Using PET-OMAD-S in UPET, I searched for the biaxial strain in the (10-10) plane at which CdPbSeS (R3m) has a density of 7.403 g/cm³, with a tolerance of 0.010 g/cm³. Only a fixed set of settings was available for the calculations, namely -2, -1, 0, +1 and +2 %, so the answer has to be one of these.

I started at −1 %, which gives 7.574 g/cm³.

It is known that stretching a crystal usually lowers its density. As the result up to this point was too high, this pointed towards 0 %, which gave 7.497 g/cm³.

The last two runs, joined by a straight line, point to about +1.2 %. At +1 %, the closest setting to that, the value is 7.429 g/cm³.

Since the last step did not go far enough, the next run was at +2 %, further on. The result is 7.361 g/cm³.

No setting gave a result within the tolerance. The target of 7.403 g/cm³ lies between the results for +1 % and +2 %, which are neighbouring settings, but neither is close enough. The nearer of the two is +1 %, with 7.429 g/cm³, and a straight line between the two results reaches the target at about +1.4 %.

For reference, every run is summarised in the following table in the order it was performed.

```
strain (%)  density (g/cm³)
−1                    7.574
0                     7.497
1                     7.429
2                     7.361
```